## How the biaxial strain in the (001) plane must be set to reach the wanted minimum direct gap in Al4SbAs2P (I-4)

Which biaxial strain in the (001) plane gives Al4SbAs2P (I-4) a minimum direct gap of 1.067 eV, within 0.020 eV? Runs with revPBE+D3(BJ) in PySCF settle this. All structures were first relaxed using PBEsol. We may carry out runs at 0, +0.8, +1.6 and +2.4 % and at no intermediate or additional settings.

Run 1 at +0.8 %: 1.196 eV. Too high, but the direction cannot be judged from one point. A second run at +2.4 % gives 1.029 eV. With the target between the values at +0.8 % and +2.4 %, we take +1.6 % and find 1.111 eV. Between the neighbouring settings +1.6 % and +2.4 % the result passes 1.067 eV, but neither comes within the tolerance. The best available is +2.4 %, giving 1.029 eV. Drawing a straight line between the two results, the target would be reached at about +2.03 %.